# Setting the density of NiPdPt2Ge4 (Pm) through the strain along [001] under uniaxial stress

The question here is at which strain along [001] under uniaxial stress the density of NiPdPt2Ge4 (Pm) reaches 10.937 g/cm³, within 0.007 g/cm³. I answered it with PBE calculations in SIESTA. I should say that runs are possible at -4.5, -3, -1.5 and 0 % and at nothing in between.

The first run, at 0 %, gave 10.793 g/cm³. Up to now the value is too low. It is known that stretching a crystal usually lowers its density. Following that, the search moves on to -3 %, where the result is 10.879 g/cm³. The linear estimate from the two latest runs is about -5.0 %. At -4.5 %, the nearest setting available, the result was 10.933 g/cm³. That meets the target within the tolerance, so there was no need to go further. In all, the search used three runs.